The question here is at which strain along [110] under uniaxial stress the band gap of Cs3Sb (Fm-3m) reaches 1.10 eV, within 0.01 eV. Calculations with r2SCAN in VASP are used to answer it. Calculations are available only at the following settings: -3, -2, -1 and 0 %.

The first run, at 0 %, gives 1.25 eV. Starting at the limit of the range, the first run gave too high a value. The remaining settings all lie on one side of it. Of these, -1 % comes next. Its run gives 1.23 eV. Continuing in the same direction to -2 % gives 1.17 eV, as the previous step had not gone far enough. From a linear estimate based on the last two runs, the target should be reached near -3.2 %. The closest setting we can use is -3 %, and it yields 1.10 eV. This is within the tolerance, so the search ends here after four runs.